### Volume per atom of PtMo (Pmma) as a function of biaxial strain in the (010) plane

The biaxial strain in the (010) plane at which the volume per atom of PtMo (Pmma) reaches 15.18 Å³, within 0.01 Å³, is sought by calculations with SevenNet-l3i5 in SevenNet. No settings other than -2.4, -1.6, -0.8 and 0 % can be used for runs.

A first run is made at 0 % and gives 15.46 Å³. The value obtained so far is too high. Since stretching a crystal usually gives it more volume, -0.8 % was run next, and 15.34 Å³ was obtained. By linear estimate, the target should be reached at about -1.87 %. The next run is therefore made at -1.6 %, which gives 15.24 Å³. The last two runs, joined by a straight line, point to about -2.08 %. The nearest setting that can be used is -2.4 %, where 15.18 Å³ is found. This is within the tolerance, and the search ends after four runs.

The runs described above are collected in the following table in chronological order.

\begin{tabular}{lr}
\hline
strain (\%) & volume per atom (Å³) \\
\hline
0 & 15.46 \\
-0.8 & 15.34 \\
-1.6 & 15.24 \\
-2.4 & 15.18 \\
\hline
\end{tabular}